This entry searches 11 crystals of two elements for one with a band gap of 7.74 eV, allowing 0.20 eV. I calculate candidates in turn with HSE06, using the unnamed plane-wave code. For all candidates the mean atomic mass is known in advance:

| candidate | mean atomic mass (u) |
|---|---|
| MoTe2 (P-6m2) | 117.05 |
| SiO2 (C2/c) | 20.03 |
| TaBr5 (C2/m) | 96.75 |
| InI (Cmcm) | 120.86 |
| GaN (P6_3/mmc) | 41.87 |
| MgO (P6_3/mmc) | 20.15 |
| NiF2 (rutile) | 32.23 |
| CuO (C2/c) | 39.77 |
| LaN (CsCl type) | 76.46 |
| GaN (wurtzite) | 41.87 |
| SnO (P4/nmm) | 67.35 |

For crystals of two elements, earlier results suggest that a higher mean atomic mass mostly goes with a smaller band gap, and the choice of candidates follows this.

First candidate: NiF2, with a band gap of 5.49 eV. Too low, so I pick SiO2, whose mean atomic mass is lower at 20.03 u. Its result is 7.71 eV. This is the crystal that was looked for, so the search ends here.